Goal: a minimum direct gap of 0.97 eV, within 0.10 eV, among 9 crystals that contain lanthanum. Method PBE+D3(BJ), program unnamed, one crystal per run. Candidates with their known mean atomic mass:

| candidate | structure | mean atomic mass (u) |
|---|---|---|
| Ba2LaNbO6 | C2/m | 60 |
| LaBiI2O2 | P4mm | 106 |
| La2I3Cl3 | Amm2 | 96 |
| La4Te3S3 | R3m | 103 |
| LiLaTiO4 | P4/nmm | 37 |
| LaBiTe2O | P4/nmm | 124 |
| LaBiSe2O | P4/nmm | 104 |
| LaBiS2O | P4/nmm | 86 |
| LaYI2O2 | Imma | 86 |

Among crystals that contain lanthanum, those with a higher mean atomic mass have mostly had a smaller minimum direct gap in earlier results, so the search uses mean atomic mass as a guide.

1. First candidate: Ba2LaNbO6. Minimum direct gap: 3.28 eV.
2. Above target. The next candidate, LaBiTe2O, has a higher mean atomic mass of 124 u and returns 0.78 eV.
3. This is too low, so the next candidate has a lower mean atomic mass: LaBiSe2O, with 104 u. It gives 0.85 eV.
4. To bring the result up, La4Te3S3 is calculated next, with a lower mean atomic mass of 103 u. It gives 0.97 eV.

That meets the target of 0.97 eV, so this crystal is the one looked for. Stopped after four runs.